Our target is a band gap of 2.61 eV for SiC (P6_3mc), within 0.02 eV. We vary the biaxial strain in the (0001) plane and calculate each setting with r2SCAN in Quantum ESPRESSO. A relaxation with PBEsol provides the crystal structures for these calculations. At present the workflow accepts just the settings -3.6, -2.4, -1.2 and 0 %.

The first result is 2.40 eV, at -2.4 %.

Too low so far. To learn which way to go, we add a run at 0 %, which gives 2.60 eV.

This lies within the tolerance, and the search closes after two runs.